Out of 11 crystals that contain barium, one with a density of states near the Fermi level of 0.546 states/eV per atom is wanted, within 0.020 states/eV per atom. The density of states near the Fermi level of each candidate is calculated separately, with PBE in FLEUR. Structural relaxation was done in advance with PBEsol, and these calculations start from the relaxed structures.

Each candidate's mean atomic mass is already available and is shown in the table below.

| candidate | structure | mean atomic mass (u) |
|---|---|---|
| BaMnSbF | P4/nmm | 83 |
| BaHfFe2O6 | P4/mmm | 52 |
| BaGaAg2 | R-3m | 106 |
| BaMgPCl | P4/nmm | 57 |
| Ba2TaFeO6 | P4/mmm | 61 |
| Ba2N | R-3m | 96 |
| BaNb2SnO6 | P4/mmm | 54 |
| Ba2CdOsC6 | Fm-3m | 65 |
| Ba2TiNbO6 | P4/mmm | 51 |
| BaLu2Hf | P-6m2 | 166 |
| BaMgBiCl | P4/nmm | 102 |

For crystals that contain barium, earlier results indicate that the density of states near the Fermi level is mostly higher where the mean atomic mass is higher. The choice of candidates follows this trend.

A first calculation for BaMgPCl gives a density of states near the Fermi level of 0.117 states/eV per atom.

The result is below the target. We therefore move to a crystal with a higher mean atomic mass, namely BaGaAg2 (106 u), which gives 0.554 states/eV per atom.

This is the crystal the search was looking for.